# Determination of the thickness of a film with (11-20) faces that yields a prescribed band gap in MgHgSe2 (R3m)

A sequence of runs with r2SCAN in GPAW 26.7.0 is carried out to identify the thickness of a film with (11-20) faces at which the band gap of MgHgSe2 (R3m) equals 2.37 eV within 0.04 eV. The settings considered here are restricted to 4.3, 6.4, 8.6 and 10.7 Å.

At 6.4 Å, a value of 1.81 eV is obtained.

As the value lies below the target and one run alone does not indicate the trend, 4.3 Å is tried next, giving 2.35 eV. This lies within the tolerance, and the search was concluded after two runs.